## Finding the biaxial strain in the (001) plane at which MgZnO2 (P-4m2) reaches a target volume per atom

We determine at what biaxial strain in the (001) plane the volume per atom of MgZnO2 (P-4m2) comes to 11.925 Å³ within a tolerance of 0.002 Å³. The calculations are carried out with rigid-ion Morse in LAMMPS. Runs are available at -1.2, 0, +1.2 and +2.4 % and at no other setting.

We begin at 0 %, where the calculation yields 11.883 Å³. As the current result is too low and stretching a crystal usually gives it more volume, the search continues on the side this indicates, with +2.4 %. That run gives 11.929 Å³. With the target between the outcomes at 0 % and +2.4 %, the search moves to +1.2 %, a setting between the two, where the result is 11.919 Å³. Since +1.2 % and +2.4 % are adjacent settings whose results bracket the target of 11.925 Å³, and neither result falls within the tolerance, the search closes without success. The best available choice is +2.4 %, at 11.929 Å³, and the straight line joining the two results meets the target at about +1.9 %.